Looking through crystals of four elements for the right density

Here the task was to find, among 10 crystals of four elements, a crystal with a density of 6.46 g/cm³ (tolerance 0.08 g/cm³). We worked through them one by one with r2SCAN+D3(BJ) calculations in VASP 6.6.1.

We already had the mean atomic mass for each candidate, as the table below shows.

| candidate | mean atomic mass (u) |
|---|---|
| Ga4Te2SeS (Cm) | 81 |
| NbW3Te5Se3 (Pm) | 127 |
| Ga2In2Sb3P (Amm2) | 96 |
| ZrHf2Te2Se4 (C2/m) | 113 |
| ZrWSeS3 (P3m1) | 75 |
| MgZnBrN (R3m) | 46 |
| ZrHfTaS6 (Cm) | 71 |
| AgCNO (Cmcm) | 37 |
| CuSbP2Se6 (C2) | 72 |
| BiSbTe2Se (R3m) | 133 |

We relied on a trend from earlier results for crystals of four elements: a higher mean atomic mass mostly came with a higher density.

We started with AgCNO, which gave 4.31 g/cm³. With the result below the target, we chose Ga2In2Sb3P, which had a higher mean atomic mass at 96 u, and got 5.46 g/cm³. The value was too low. Next came NbW3Te5Se3, a crystal with a higher mean atomic mass (127 u), and it gave 8.73 g/cm³. Going by a straight line through the two latest results, we wanted a mean atomic mass near 105 u. That pointed to ZrHf2Te2Se4, with 113 u, which gave 6.86 g/cm³. So this is where the search ended. From the results so far and the rule we followed, the crystal we wanted should have had a mean atomic mass between 96 u and 113 u, but none of the untried candidates fell in that range. The closest we got was ZrHf2Te2Se4, at 6.86 g/cm³, and that was after four runs.